For MgAg3 (Cu3Au type), the biaxial strain in the (001) plane is sought at which the density equals 8.323 g/cm³ to within 0.005 g/cm³. The runs use r2SCAN in the unnamed code. Calculations can be done at -2.4, -1.6, -0.8 and 0 % and at no other setting.

Starting at 0 %, the result is 8.261 g/cm³. It is known that stretching a crystal usually lowers its density. With the current value too low, the search continues at −1.6 %, which yields 8.325 g/cm³. This is within the tolerance, and the search ends. By interpolation between the runs, exactly 8.323 g/cm³ corresponds to about −1.550 %.